## Which share of Ti replaced by Hf sets the mean nearest-neighbour distance of ZrTi3O8 (C222) to a given value

Question: at what share of Ti replaced by Hf does the mean nearest-neighbour distance of ZrTi3O8 (C222) reach 2.009 Å, within 0.006 Å? I answered this with MACE-MPA-0 calculations in MACE. The setting can only take the values 0, 33.3, 66.7 and 100 %.

The initial calculation at 66.7 % gives 2.024 Å.

Above the target, and one run cannot tell which way to move. At 33.3 %: 2.009 Å.

That is within the tolerance of the target, so the search stops here after two runs.